## Search among crystals of space group P3m1 for a given minimum direct gap

Problem: which of 10 crystals of space group P3m1 has a minimum direct gap of 2.0 eV, within 0.1 eV? The minimum direct gap is calculated with GLLB-SC in GPAW, one candidate at a time. The geometries come from an earlier relaxation with r2SCAN. The candidates, with their known mean atomic mass:

| candidate | mean atomic mass (u) |
|---|---|
| AlGa2As3 | 65 |
| HfZnN2 | 68 |
| Ti2Si3C5 | 24 |
| Ga3AlN4 | 37 |
| ZnCdSe2 | 84 |
| AlIn2Sb3 | 104 |
| ZnCd5Se6 | 92 |
| AlIn2As3 | 80 |
| Zn3HgSe4 | 89 |
| AlIn2P3 | 58 |

Earlier results for crystals of space group P3m1 show that those with a higher mean atomic mass mostly have a smaller minimum direct gap. This guides the choice of the next candidate.

1. We start with Zn3HgSe4. The result is 0.9 eV.
2. The value is below the target. The next candidate, AlGa2As3, has a lower mean atomic mass of 65 u and yields 1.4 eV.
3. The linear estimate from the last two results is a mean atomic mass of about 36 u. The closest remaining candidate is Ga3AlN4, at 37 u, which gives 3.8 eV.
4. Linear estimate: mean atomic mass about 58 u. Nearest remaining candidate: AlIn2P3, 58 u. Result: 2.3 eV.

The search ends without a match. From the results so far and the rule that guided the search, the wanted crystal should have a mean atomic mass between 58 u and 65 u, but none of the untried candidates falls in that interval. The closest result was that of AlIn2P3, at 2.3 eV.